Finding the biaxial strain in the (001) plane that gives SiC (rock salt) the wanted mean nearest-neighbour distance

The question here is which biaxial strain in the (001) plane gives SiC (rock salt) a mean nearest-neighbour distance of 1.988 Å, within 0.003 Å, and we settled it with PBE calculations in Quantum ESPRESSO 7.5. Calculations are available only at 0, +1, +2 and +3 %, so the answer is limited to these settings.

At +3 %, the starting point, the result is 1.980 Å.

With the first run at an extreme setting giving too low a value, there was only one way to go, and +2 % was run next, giving 1.997 Å. Between the neighbouring settings +2 % and +3 % the result crosses the target of 1.988 Å, but neither lies within the tolerance, so no available setting fits. Of the two, +3 % comes closest with 1.980 Å, and a linear estimate puts the target at about +2.5 %.